This search determines the strain along [100] under uniaxial stress that brings the volume per atom of Zr8CN7 (C2/m) to 12.301 Å³ (tolerance 0.010 Å³). Each run is a PET-MAD-S 1.6 calculation in UPET 0.3.1. Runs are available only at 0, +1.2, +2.4 and +3.6 %.

The search starts at +2.4 %, where the value is 12.414 Å³. The current value is too high, and stretching a crystal usually gives it more volume. This points to +1.2 % as the next setting. It gives 12.343 Å³. A linear estimate from the last two runs puts the target near +0.5 %. The closest setting available is 0 %, and it yields 12.277 Å³. Between the adjacent settings 0 % and +1.2 % the result crosses 12.301 Å³, yet neither run is within the tolerance. Of the two, 0 % is closer, giving 12.277 Å³. A linear estimate puts the crossing at about +0.4 %.